The search covers 13 crystals that contain sulfur, looking for one with a formation energy of -0.2833 eV/atom, within 0.0400 eV/atom. Each candidate is calculated separately with RPA@r2SCAN in VASP. These calculations start from structures that had already been relaxed with HSE06.

The mean atomic mass of every candidate is already known and listed below.

| candidate | structure | mean atomic mass (u) |
|---|---|---|
| InAgSeS | R3m | 83.43 |
| ScAgSeS | R3m | 65.96 |
| InCdPS | R3m | 72.57 |
| LiAgB2S4 | I-4 | 33.08 |
| MgCdS2 | P3m1 | 50.21 |
| AlAgS2 | P3m1 | 49.74 |
| Al2AgAuS4 | P3m1 | 60.88 |
| SrS2 | Immm | 50.58 |
| AgAsSeS | R3m | 73.46 |
| AlGaAg2S4 | P3m1 | 55.09 |
| ScCdPS | R3m | 55.10 |
| MgHgS2 | P3m1 | 72.25 |
| AgGaS2 | P3m1 | 60.43 |

A pattern from earlier results for crystals that contain sulfur helps here: those whose mean atomic mass is higher mostly have a formation energy that is higher.

Calculated first, AgAsSeS yields a formation energy of -0.0867 eV/atom. The result is too high. Aiming lower, we pick a candidate with a lower mean atomic mass, namely ScAgSeS with 65.96 u, and obtain -1.3388 eV/atom. If the last two results are joined by a straight line, the target falls at a mean atomic mass of roughly 72.28 u. Of the remaining crystals, MgHgS2 (72.25 u) is nearest, and it yields -1.0003 eV/atom. That is too low, so the next candidate should have a higher mean atomic mass: InCdPS, at 72.57 u. It gives -0.5675 eV/atom. AgAsSeS gave the closest result, -0.0867 eV/atom, but it does not settle the question. The runs so far and the rule guiding the search suggest that the crystal in question would have a mean atomic mass from 72.57 u to 73.46 u. No untried candidate falls within those bounds, so the search ends here without a hit.